**Minimum direct gap of InGaZnO4 (R3m) versus strain along [0001] under uniaxial stress: search for a target value**

The aim is to find the strain along [0001] under uniaxial stress at which the minimum direct gap of InGaZnO4 (R3m) reaches 1.77 eV, within 0.01 eV. Calculations with r2SCAN in the unnamed code are used. Runs can be made at -4.5, -3, -1.5 and 0 % and at no other settings.

The run at -4.5 % comes first and gives 1.91 eV. With the value of the first run too high at the extreme setting, the search can proceed in one direction only. It continues with -1.5 %, giving 1.82 eV. Fitting a straight line to the last two runs puts the target near +0.2 %. At 0 %, the nearest available setting, the result is 1.77 eV. The target of 1.77 eV is reached at 0 %, with 1.77 eV, after three runs.

Summary of all runs in order of execution:

```
strain (%)	minimum direct gap (eV)
-4.5	1.91
-1.5	1.82
0	1.77
```